### Searching among crystals that contain aluminium for a chosen effective electron mass

This search asks which of 9 crystals that contain aluminium reaches an effective electron mass of 0.324 mₑ, with a tolerance of 0.007 mₑ. The calculations use PBEsol in ABINIT and treat the candidates one by one. The structures used here were not relaxed with the same method but had been relaxed beforehand with PBE.

For each candidate we also know the band gap from previous calculations. These values are collected in the following table.

| candidate | structure | band gap (eV) |
|---|---|---|
| Al3AsP2 | P3m1 | 1.250 |
| YAlN2 | R3m | 1.716 |
| Al4C3 | R-3m | 1.232 |
| Al3AsP2 | Pmm2 | 1.167 |
| AlGaInP3 | P3m1 | 0.897 |
| YAlO3 | P3m1 | 2.527 |
| ScAl2GaO6 | R3 | 4.129 |
| ScAl2BiO6 | R3 | 2.666 |
| Al5As2P3 | R3m | 1.193 |

A helpful pattern comes from earlier results for crystals that contain aluminium: when the band gap is larger, the effective electron mass is mostly larger too. We use this to decide where to look.

Our first choice is ScAl2GaO6. Its effective electron mass turns out to be 0.423 mₑ.

The result is too high. Following our rule, we turn to ScAl2BiO6, which has a smaller band gap of 2.666 eV, and obtain 0.825 mₑ.

For ScAl2BiO6 the rule of thumb fails, since the value moved away from the target. We keep in mind that the band gap is not all that counts and continue. To bring the value down toward the target, we pick a crystal with a smaller band gap, namely AlGaInP3 with 0.897 eV. It yields 0.101 mₑ.

From a linear estimate based on the last two results, the target lies at a band gap of about 1.442 eV. Among those left, Al3AsP2 (P3m1) is nearest (1.250 eV) and gives 0.321 mₑ.

So this is the crystal we were looking for, with a result close enough to 0.324 mₑ. The search took four runs.